We look for the biaxial strain in the (001) plane that brings the strain normal to the plane of FeNi2MoP2 (Amm2) to 2.3 %, within 0.2 %, using SevenNet-0 calculations in SevenNet 0.13.0. Runs are possible only at the following settings: -2, -1, +1 and +2 %.

First run: +2 %, giving -2.1 %. The result so far is too low. As a crystal that is stretched in a plane usually gets thinner across it, the search moves to +1 %, which yields -1.2 %. Drawing a straight line through the last two results puts the target near -2.9 %. The run at -2 %, the nearest setting, gives 2.4 %. The target 2.3 % is met within the tolerance, and the search ends.